# Density of crystals of space group R3m: locating a target value

Which of the 8 crystals of space group R3m has a density of 5.977 g/cm³, within 0.080 g/cm³, is found by calculating candidates in turn with SevenNet-0 in SevenNet. Known in advance for every candidate: the mean atomic mass.

```
candidate,mean atomic mass (u)
CaZnFe4O8,32.6
ZnCdO2,52.4
AlAuTe2,119.8
Ca3LaTa3O12,52.3
SrCaNF,40.2
Ta3Al2Si2C3,68.9
SbAs,98.3
ZnHgTeSe,118.1
```

Earlier results for crystals of space group R3m show that those with a higher mean atomic mass mostly have a higher density. This guides the choice of the next candidate. The search begins with CaZnFe4O8, which gives 4.586 g/cm³. The last result is too low, so the next candidate has a higher mean atomic mass: Ta3Al2Si2C3, with 68.9 u. It gives 8.717 g/cm³. A straight line through the last two results puts the target at a mean atomic mass of about 44.8 u. Of the remaining candidates, SrCaNF comes nearest (40.2 u). It gives 3.769 g/cm³. Linear estimate: mean atomic mass about 53.0 u. Nearest remaining candidate: ZnCdO2, 52.4 u. Result: 5.956 g/cm³. The tolerance is met, and the search ends with this crystal.